**A screen of films that contain arsenic for a chosen ionisation energy**

Which of 14 films that contain arsenic has an ionisation energy of 5.484 eV, within 0.040 eV? We calculate the ionisation energy with PBE in VASP 6.6.1, one candidate at a time. Earlier calculations give the band gap of each candidate:

| candidate | crystal structure | film | band gap (eV) |
|---|---|---|---|
| Al4SbAs2P(11-20) | R3m | 10.2 Å | 0.519 |
| Ga4CdAs4Se(11-20) | R3m | 8.2 Å | 1.126 |
| Al2GaAsN2(100) | P2_1 | 10.3 Å | 1.458 |
| Ga3As2N(100) | Imm2 | 3.8 Å | 1.871 |
| Al2In3Sb3As2(100) | Imm2 | 6.7 Å | 0.157 |
| Ga5Sb4As(100) | I-4m2 | 8.7 Å | 0.404 |
| Al4AsP3(11-20) | R3m | 3.9 Å | 2.190 |
| BAs(110) | zinc blende | 10.2 Å | 0.421 |
| Tl2Ag2AsCl(100) | Pmn2_1 | 6.9 Å | 0.857 |
| Al2GaAs3(100) | I-4m2 | 6.1 Å | 0.343 |
| ZnGeAs2(110) | I-42d | 8.1 Å | 0.429 |
| Sr4As2O(100) | I4/mmm | 4.9 Å | 0.724 |
| Al2In3As2P3(11-20) | R3m | 4.1 Å | 1.895 |
| Al3In2As3P2(11-20) | R3m | 8.2 Å | 1.293 |

Among films that contain arsenic, earlier results link band gap and ionisation energy: those with a larger band gap mostly have a higher ionisation energy. This helps us pick. We calculate Al4SbAs2P(11-20) first. It gives 5.003 eV. Below the target. Next candidate: Tl2Ag2AsCl(100), with a larger band gap of 0.857 eV. Result: 4.465 eV. The result for Tl2Ag2AsCl(100) moved away from the target. This goes against the rule of thumb. So band gap is not all that counts. The search goes on. Since the result is too low, we choose a crystal with a larger band gap. This is Ga3As2N(100), at 1.871 eV. Its result is 5.429 eV. A straight line through the last two results reaches the target at a band gap near 1.929 eV. The closest candidate still left is Al2In3As2P3(11-20) (1.895 eV), which gives 5.508 eV. So the search ends with this crystal, close enough to 5.484 eV.